This entry determines, by r2SCAN+rVV10 calculations in VASP 6.6.1, the share of P replaced by As at which MgP4 (P2_1/c) attains a refractive index at 589 nm of 3.935 within 0.030. Before these calculations I relaxed the crystal structures with a different method, HSE06. For this question I am restricted to runs at 0, 12.5, 50, 75 and 100 %.

A first calculation at 12.5 % yields 3.602. The value is below the target. A single run does not tell me the direction, so I try 50 % next and get 3.750. Drawing a straight line through the two latest results, I expect the target at roughly 97 %. The nearest setting I can use is 100 %. It gives 4.142. A straight line through the last two runs reaches the target at about 74 %. The nearest setting available is 75 %, which gives 3.927. This run settles the question. The setting 75 % gives 3.927.

The following table collects the runs I have described, kept in the order I ran them.

| share replaced (%) | refractive index at 589 nm |
|---|---|
| 12.5 | 3.602 |
| 50 | 3.750 |
| 100 | 4.142 |
| 75 | 3.927 |